Among 11 crystals that contain boron, the one with a Young's modulus of 101.06 GPa, within 10.00 GPa, is sought. The Young's modulus is calculated for one candidate at a time with PET-OMat-S in UPET 0.3.1.

For each candidate, the volume per atom has been obtained in earlier calculations. These values are collected in the table below.

| candidate | volume per atom (Å³) |
|---|---|
| Fe3NiB4 (Pm) | 7.934 |
| VB2 (P6/mmm) | 7.862 |
| TiAlB4 (Pmmm) | 8.498 |
| CrFeBP (Pmn2_1) | 9.771 |
| InB3P4 (P-4m2) | 14.596 |
| TiTa2VB4 (P2/m) | 11.409 |
| AlBBiAs (R3m) | 22.642 |
| InBSbP (R3m) | 22.290 |
| FeNiB (Ima2) | 8.918 |
| AlGa4B3As4N4 (P3m1) | 14.126 |
| MnCoNi2B4 (Pm) | 7.986 |

In earlier results for crystals that contain boron, the volume per atom and the Young's modulus mostly change in opposite directions. This relation, limited to crystals that contain boron, served as a guide in the search.

For TiAlB4, the first candidate, the Young's modulus is calculated to be 429.18 GPa.

A crystal with a larger volume per atom is required because the result lies above the target. InBSbP, with a volume per atom of 22.290 Å³, is calculated next and gives 104.59 GPa.

This is within the tolerance of the target, 101.06 GPa, and this crystal is therefore identified as the one sought. The search ended after two runs.